In this protocol the pressure is varied until the band gap of MoH3F3 (R3m), calculated with evGW0@r2SCAN in VASP, matches 5.464 eV within 0.008 eV. All calculations start from crystal structures that had been relaxed beforehand with HSE06+D3. Within the present set of calculations, the setting can take only the values 0, 4, 8 and 12 GPa, and values in between are not accessible.

At 4 GPa, the starting point of the search, the result is 5.374 eV. This value is too low, and since a single run does not show which way to go, a second run is made at 0 GPa. It gives 5.299 eV. From a straight line through the last two points, the target should lie at about 8.8 GPa. The closest setting that can be used is 8 GPa, which yields 5.425 eV. The linear estimate from the last two runs places the target at roughly 10.5 GPa, so the next run is made at 12 GPa, the nearest setting available. It gives 5.467 eV. At 12 GPa the result of 5.467 eV satisfies the target of 5.464 eV, and no further runs are needed. In total, four runs were made.